## Control of maximum zone-centre phonon frequency without LO shift in Na2MoO4 (spinel) by biaxial strain in the (111) plane

This section searches for the biaxial strain in the (111) plane that gives Na2MoO4 (spinel) a maximum zone-centre phonon frequency without LO shift of 867.57 cm⁻¹, with a tolerance of 0.60 cm⁻¹. All runs use PBE, as implemented in VASP. Calculations are available only at -1.5, -0.75, 0, +0.75 and +1.5 %.

At −1.5 %, the first run yields 875.51 cm⁻¹. With the extreme setting already giving too high a value, only settings in one direction are left to test. Next is −0.75 %, with a result of 873.22 cm⁻¹.

A straight line through the last two runs reaches the target at about +1.10 %. The nearest available setting is +0.75 %, which gives 867.27 cm⁻¹. With this result inside the tolerance, the search is complete after three runs.

The table below lists all runs described above, in the order in which they were performed.

| strain (%) | max. phonon at Γ, no LO shift (cm⁻¹) |
|---|---|
| −1.5 | 875.51 |
| −0.75 | 873.22 |
| 0.75 | 867.27 |